r2SCAN calculations in VASP are used to find at which biaxial strain in the (0001) plane the minimum direct gap of Al4C3 (R-3m) equals 2.343 eV, within 0.007 eV. Calculations can be carried out only at the following settings: -1.5, 0, +1.5 and +3 %.

A first run at 0 % yields 2.388 eV.

Too high so far. With only one run the direction is unknown, so +1.5 % is tried next and gives 2.344 eV. The search is complete, since this value is within the tolerance.